Target: a net spin moment per atom of 1.12 μB, within 0.04 μB, among 11 crystals that contain palladium. Candidates are computed one by one using revPBE in FLEUR. All crystal structures had been relaxed with PBEsol before these calculations. The density of states near the Fermi level of each candidate is known from earlier calculations and listed below.

```
candidate	structure	DOS within 0.2 eV of the Fermi level (states/eV per atom)
FeCoPd2	Pmmm	0.933
MnFeCoPd	Pmmm	1.544
Fe2CoPd	P4/mmm	0.695
FeCoNiPd	Pmmm	0.678
FeCoCuPd	Pmmm	0.778
CoPd	R-3m	1.069
MnCoPdPt	Pmmm	1.092
FeCoPdIr	Pmmm	1.085
Ni6PdPt	Pmm2	1.803
Co2AgPd	P2/m	1.116
Ni7Pd	Fm-3m	1.562
```

Among crystals that contain palladium, a higher density of states near the Fermi level has mostly gone with a smaller net spin moment per atom in earlier results. The choice follows this.

1. First up is MnFeCoPd: 1.61 μB.
2. Above the target, hence Ni6PdPt next, whose density of states near the Fermi level of 1.803 states/eV per atom is higher. Result: 0.59 μB.
3. The last two results, joined by a straight line, suggest a density of states near the Fermi level of roughly 1.668 states/eV per atom. The remaining candidate nearest to it, Ni7Pd at 1.562 states/eV per atom, yields 0.60 μB.

No untried candidate has a density of states near the Fermi level between 1.544 states/eV per atom and 1.562 states/eV per atom, the range indicated by the results and the search rule. The search therefore ends after three runs without a match, with MnFeCoPd closest at 1.61 μB.